Using CP2K 2026.2 with optB88-vdW, I determine which of 11 crystals that contain carbon has a longitudinal speed of sound of 7.7 km/s, to within 0.2 km/s, by calculating one candidate after another. The mean atomic mass is already known for each candidate:

| candidate | structure | mean atomic mass (u) |
|---|---|---|
| TiTaC2 | P4/mmm | 63.21 |
| TiC | zinc blende | 29.94 |
| Hf2CN4 | P-3m1 | 60.72 |
| NbC | rock salt | 52.46 |
| TaNbC2 | P4/mmm | 74.47 |
| VC | rock salt | 31.48 |
| Ti3AuC | Pm-3m | 70.52 |
| HfTaC2 | P4/mmm | 95.87 |
| TiC | rock salt | 29.94 |
| HfC | rock salt | 95.25 |
| TaC | zinc blende | 96.48 |

Guide for the search: among crystals that contain carbon, earlier results show that a higher mean atomic mass mostly comes with a lower longitudinal speed of sound. I start with TaC. Its longitudinal speed of sound comes out as 5.5 km/s. With the result below the target, I go to a lower mean atomic mass and calculate TiTaC2 (63.21 u). It gives 7.7 km/s. This is the crystal sought. The search is complete.